At which pressure does the minimum direct gap of Zr2HfO6 (Immm) reach 3.67 eV, within 0.01 eV? Calculations with LDA in Quantum ESPRESSO answer this. Calculations can be run at 0, 2.5, 5 and 7.5 GPa only.

Starting at 7.5 GPa gives 3.70 eV.

Run one, at the limit of the range, gave too high a value, which leaves the settings on one side. Of these, 2.5 GPa is next and yields 3.64 eV.

By a straight line through the last two runs, the target lies near 5.0 GPa. At 5 GPa, the nearest available setting, the result is 3.67 eV.

The result is within the tolerance, and the search stops.